We next determine the pressure that gives Pd2TeSe (P-6m2) a lattice parameter a of 4.2542 Å, within 0.0010 Å, through a series of PBEsol calculations in VASP 6.6.1. Runs are available at 0, 1, 2 and 3 GPa and at no other settings.

The first run, at 0 GPa, gives 4.2652 Å.

The value so far is too high. Since pressure usually shortens the lattice parameters, the next run moved to 1 GPa, which gave 4.2545 Å. The result falls within the tolerance, so this setting is the one we keep.